Dependence of the maximum zone-centre phonon frequency without LO shift of Sr2TiSnO6 (I4/m) on the strain along [100] under uniaxial stress and choice of a working point

At which strain along [100] under uniaxial stress does the maximum zone-centre phonon frequency without LO shift of Sr2TiSnO6 (I4/m) reach 740.93 cm⁻¹, within 0.60 cm⁻¹? This is answered by calculations with MACE-MPA-0 in MACE. We can perform runs at -1.6, -0.8, 0, +0.8 and +1.6 %, but at no other settings.

We begin at 0 %, which yields 742.75 cm⁻¹.

Since the result is too high and the direction of change is not yet known, a second setting, -0.8 %, is tested. It gives 746.53 cm⁻¹.

After a step in the wrong direction, the search reverses, and the next run at +1.6 % returns 736.84 cm⁻¹.

From the last two results a linear estimate of +0.59 % follows. The nearest available setting to this is +0.8 %, which gives 739.73 cm⁻¹.

Settings 0 % and +0.8 % are adjacent, and their results enclose the target of 740.93 cm⁻¹. Both miss it by more than the tolerance. The best available choice is +0.8 %, which gives 739.73 cm⁻¹. A straight line between the two points crosses the target near +0.48 %.